At which biaxial strain in the (100) plane does the strain normal to the plane of Pb6SeS5 (C2/m) come to 2.56 %, within 0.20 %? Calculations with PET-OMat-S in UPET 0.3.1 are used to answer this. Only the settings -3, -1.5, +1.5 and +3 % were available for the runs.

A first run is made at -1.5 % and gives 1.17 %.

With the value too low, the choice of the next setting follows from the fact that a crystal that is stretched in a plane usually gets thinner across it. It is -3 %, with a result of 2.43 %. Here the target of 2.56 % is met within the tolerance, after two runs in total.